At which biaxial strain in the (0001) plane does the strain normal to the plane of TaVSe4 (P-6m2) reach 0.581 %, within 0.080 %? This is answered with PBE+D3(BJ) calculations in VASP 6.6.1. The accessible settings are limited to -1.6, -0.8, +0.8 and +1.6 %, and no intermediate values can be run.

A first run at +1.6 % yields −0.751 %. At this stage the value is too low. Given that a crystal that is stretched in a plane usually gets thinner across it, +0.8 % is the setting to try next, and it gives −0.386 %. A straight line through the last two runs reaches the target at about −1.32 %. The nearest available setting is −1.6 %, which gives 0.807 %. The last two runs, joined by a straight line, put the target near −1.15 %. −0.8 % is the closest available setting and gives 0.391 %. None of the available settings gives a result within the tolerance. The target of 0.581 % falls between the results of the neighbouring settings −1.6 % and −0.8 %. −0.8 % is the closer of the two, with 0.391 %, and a straight line between both results meets the target at about −1.17 %.